Which of the 12 crystals of space group I-4m2 has a band gap of 1.699 eV, within 0.200 eV? We calculate the band gap of one candidate after another with HSEsol in VASP. The crystal structures had been relaxed beforehand with a different method, r2SCAN.

For each candidate, the mean atomic mass is known in advance, as the following table shows.

```
candidate   mean atomic mass (u)
MgZn4O5                     36.6
ScTaO4                      48.3
Hf2SiSnO8                   52.6
In2BSb2As                   93.1
ScNbSi2O8                   26.8
Lu2VAsS8                    61.0
Ga2InSb2As                  95.5
Sc2GeTe4                    96.1
Zn4CdO5                     45.4
NbAlSi2O8                   25.3
Sc2GeS4                     41.5
ScNbO4                      33.6
```

Earlier results for crystals of space group I-4m2 show that those with a higher mean atomic mass mostly have a smaller band gap, and we use this to guide the choice of the next candidate. We start with In2BSb2As and obtain a band gap of 0.000 eV. Since the result is below the target, we turn to a crystal with a lower mean atomic mass, namely Lu2VAsS8 (61.0 u). It gives 1.700 eV. The search is thus finished after two runs, since this crystal is the one we set out to find.